This section looks for a minimum direct gap of 0.656 eV, within 0.050 eV, among 11 crystals that contain tellurium. We compute the minimum direct gap of each candidate separately, with r2SCAN in VASP 6.6.1. These calculations start from structures relaxed beforehand with PBEsol.

The known mean atomic mass of the candidates is as follows.

```
candidate          mean atomic mass (u)
ZnBeTeSe (P3m1)                      70
Zn3Te2Se (Imm2)                      88
ScSbTe2S (Pm)                        91
Zn6Te5Se (P3m1)                      92
Pb7TeSe6 (C2/m)                     147
Pb8Te7S (Pmmm)                      161
Sc2GeTe3Se (Imm2)                    89
ZnHg2Te3 (I-4m2)                    142
Cd6TeSe4S (P3m1)                     96
Pb5Te3Se2 (C2/m)                    158
LiSbTe2 (P-3m1)                      96
```

Among crystals that contain tellurium, earlier results link a higher mean atomic mass to a smaller minimum direct gap in most cases. This guides the search.

We start with Pb5Te3Se2. The calculated minimum direct gap is 0.723 eV. This is too high. So a crystal with a higher mean atomic mass is next: Pb8Te7S, with a mean atomic mass of 161 u. It gives 0.687 eV. This is the crystal that was looked for. The search took two runs.